### Tuning the lattice parameter c of Na2CuCl3 (P-3m1) by pressure

The target is a lattice parameter c of 8.600 Å for Na2CuCl3 (P-3m1), with a tolerance of 0.030 Å. The pressure is varied between runs, each calculated with PBEsol in VASP 6.6.1. At settings other than 0, 3, 6 and 12 GPa, no runs could be done.

The first run, at 6 GPa, gives 8.863 Å. It is known that pressure usually shortens the lattice parameters. With the current value too high, the search therefore moves to 12 GPa, where the result is 8.587 Å.

Since this value satisfies the tolerance, the search terminates after two runs. A value of exactly 8.600 Å corresponds, by interpolation, to about 11.72 GPa.